We searched for the share of Br replaced by I that gave Cs2AgBiBr6 (Fm-3m) a formation energy of -1.19 eV/atom, within 0.01 eV/atom. The calculations used PBEsol in VASP 6.6.1. Runs were possible only at 0, 33.3, 66.7, 83.3 and 100 %.

First we tried 0 %. That gave -1.26 eV/atom. The first run sat at the edge of the available settings, and its value came out too low. That left one side to search. 33.3 % came next and gave -1.18 eV/atom. The target was -1.19 eV/atom, and this result fell within the tolerance. The search ended. By interpolation, exactly -1.19 eV/atom corresponded to about 29.1 %.